Which of 17 crystals that contain iodine has a volume per atom of 17.10 Å³, within 0.80 Å³? This is found by calculations with rev-vdW-DF2 in VASP, one candidate at a time.

Known values of mean atomic mass are given for all candidates in the following table.

| candidate | mean atomic mass (u) |
|---|---|
| CaSnI2F2 (P4mm) | 75.10 |
| SnICl (Pnma) | 93.69 |
| TiSiP2I2 (Pm) | 65.28 |
| NiPbI4 (C2/m) | 128.92 |
| IN2O (R-3m) | 42.73 |
| TaI2Cl2 (Immm) | 101.13 |
| WMoP2I2 (Pmc2_1) | 99.26 |
| ScInAsI (P-6m2) | 90.40 |
| Ag2IBr (P6_3mc) | 105.64 |
| In4Se2SI (Cm) | 97.02 |
| ZrI2 (Pmn2_1) | 115.01 |
| IF3 (Cmc2_1) | 45.97 |
| GaInSbI (P3m1) | 108.30 |
| MgZnI4 (P2/m) | 99.55 |
| SnPbI4 (P2/m) | 138.92 |
| WAsI (P-6m2) | 128.55 |
| InAuIN (R3m) | 113.17 |

Earlier results are available for crystals that contain iodine. They show that those with a higher mean atomic mass mostly have a larger volume per atom, and the candidates are chosen accordingly.

The first choice is MgZnI4, with a result of 33.07 Å³.

This is too high. So a crystal with a lower mean atomic mass is taken next: IN2O, with 42.73 u. It gives 15.54 Å³.

From a straight line through the last two results, about 47.79 u is expected for the mean atomic mass. IF3 is nearest among those left, with 45.97 u. It gives 17.29 Å³.

The crystal sought has therefore been found.